The aim is to find the biaxial strain in the (010) plane at which the volume per atom of Sn4Te2SeS5 (Cm) reaches 25.5 Å³, within 0.1 Å³. This is determined by calculations with PET-OMAD-S in UPET 0.3.1. Calculations can be carried out only at the following settings: 0, +1.5, +3 and +4.5 %.

The first run, at +4.5 %, gives 27.0 Å³. At this stage the result was too high. It is known that stretching a crystal usually gives it more volume. Accordingly, the search moved to +1.5 %, where the calculated value was 25.9 Å³. A straight line through the last two runs reaches the target at about +0.4 %. The nearest available setting, 0 %, gives 25.5 Å³. As this is within the tolerance of the target value, no further runs were made. The search required three runs.

The following table gives all runs in order of execution.

```
strain (%)  volume per atom (Å³)
4.5                         27.0
1.5                         25.9
0                           25.5
```